Using r2SCAN in VASP 6.6.1, I search for the biaxial strain in the (11-20) plane at which the in-plane stress of PtRu (WC type) equals 13.29 GPa, within 1.00 GPa. The settings at which I am able to carry out runs are -3, -1.5, +1.5 and +3 %.

My first run is at -3 %. The result is -11.34 GPa.

My result is too low at this point. Since more stretching needs more tensile stress, the next setting should be +1.5 %. It gives 6.81 GPa.

A straight line through the last two runs reaches the target at about +3.1 %. The nearest setting available is +3 %, which gives 13.29 GPa.

This is within the tolerance, so the search ends here.